The target is a volume per atom of 28.053 Å³ for GeBi2Te2Se2 (R-3m), within 0.200 Å³, and the setting to find is the pressure. The runs used PET-MAD-S 1.6 in UPET. Runs are possible only at 0, 2, 4 and 6 GPa.

The first setting is 0 GPa. The result is 28.583 Å³. The value so far is too high. Since pressure lowers the volume per atom, the next run was 2 GPa, which gave 27.444 Å³. The search ends without a setting inside the tolerance. 0 GPa and 2 GPa are neighbours, and 28.053 Å³ falls between their results, yet both miss it. 0 GPa comes closest with 28.583 Å³. Interpolating linearly between the two gives about 0.9 GPa for 28.053 Å³.